The minimum direct gap of NaHF2 (R-3m) is to be brought to 6.997 eV, within 0.005 eV, by adjusting the strain along [0001] under uniaxial stress. Each run is a PBE+D3(BJ) calculation in CP2K 2026.2. Only the settings -3.6, -2.4, -1.2 and 0 % may be used for the runs.

Starting at 0 %, one obtains 7.012 eV.

At the extreme setting used first, the value was too high. This leaves only the settings on one side to be tried. The run at -1.2 % gives 6.986 eV.

The target of 6.997 eV lies between the results for -1.2 % and 0 %, which are neighbouring settings, but neither falls within the tolerance. The closer of the two is -1.2 %, at 6.986 eV. A linear interpolation between them reaches the target at about -0.7 %.